Among 16 crystals of space group P3m1 that contain phosphorus, the aim is a Debye temperature of 317.32 K (tolerance 10.00 K). Candidates are calculated one by one using MACE-MPA-0 in MACE 0.3.16. The mean atomic mass of each candidate is already known and listed below.

```
candidate   mean atomic mass (u)
GaBPN                         31
Al3GaPN3                      28
Al4Ga2As5P                    54
B3SbAsP                       43
CrCoAsP                       54
AlBPN                         21
AlGaTlP3                      66
InBPN                         43
AlGa5As5P                     65
Al2GaB3P6                     28
Al2Ga3InP6                    47
AlGaInP3                      51
Al2GaSbP2                     51
Ga6As3P2N                     60
Ga2BP3                        41
AlGa3SbP3                     56
```

Guided by earlier results for crystals of space group P3m1 that contain phosphorus, in which the Debye temperature is mostly lower where the mean atomic mass is higher, the search proceeds accordingly.

The search begins with AlGa3SbP3. Its calculated Debye temperature is 339.29 K. Too high: the next candidate needs a higher mean atomic mass. AlGa5As5P, at 65 u, yields 317.87 K. After two runs, this crystal is identified as the one sought.